The target is a volume per atom of 13.33 Å³ for ReMoO6 (P4/mmm), within 0.05 Å³. The corresponding biaxial strain in the (001) plane is located by a sequence of LDA calculations in the unnamed code. The set of settings at which runs are possible is limited to -2, -1, 0, +1 and +2 %.

The initial run is made at 0 % and yields 13.10 Å³. The current value is too low. It is known that stretching a crystal usually gives it more volume. The search therefore moves to +2 %, which yields 13.58 Å³. A straight line through the last two runs reaches the target at about +1.0 %. The nearest available setting, +1 %, gives 13.34 Å³. The target, 13.33 Å³, is thus reached within the tolerance after three runs.